Finding the pressure at which Sr2HfTiO6 (P4/mmm) reaches a target lattice parameter a

Here the pressure is varied until the lattice parameter a of Sr2HfTiO6 (P4/mmm) comes to 4.01 Å, allowing 0.01 Å either way. Each run is a revPBE calculation in SIESTA. Of all the settings one might want, only 0, 3, 6 and 9 GPa can actually be computed.

The first run, at 0 GPa, gives 4.08 Å. The value so far is too high. Since pressure usually shortens the lattice parameters, the next setting to try is 6 GPa, which gives 4.03 Å.

From a straight line through the two most recent results, the target should be at about 8.4 GPa. The run at 9 GPa, as close as possible to that, gives 4.01 Å. That counts as a match for the target, and the search is finished after three runs.

To keep track, this table collects each run mentioned above in chronological order.

| pressure (GPa) | a (Å) |
|---|---|
| 0 | 4.08 |
| 6 | 4.03 |
| 9 | 4.01 |